The aim is to find the biaxial strain in the (001) plane that gives Y3AlO6 (Cm) a strain normal to the plane of 0.6 %, within 0.1 %. This is worked out with a series of calculations using PBEsol in VASP. Runs are possible at -2.4, -1.2, +1.2 and +2.4 %, and at no other settings.

To begin with, a run at +2.4 % gives −1.6 %. With the current value too low, we can use a simple physical fact. A crystal that is stretched in a plane usually gets thinner across it. Following this, the search moves to +1.2 % and obtains −0.6 %. On a straight line through the last two points, the target sits at about −0.2 %. The closest setting available is −1.2 %, with a result of 0.6 %. With this result inside the tolerance, the search is complete after three runs.

The following table gathers the runs from start to finish, in the order they were made.

```
strain (%)  normal strain (%)
2.4                      −1.6
1.2                      −0.6
−1.2                      0.6
```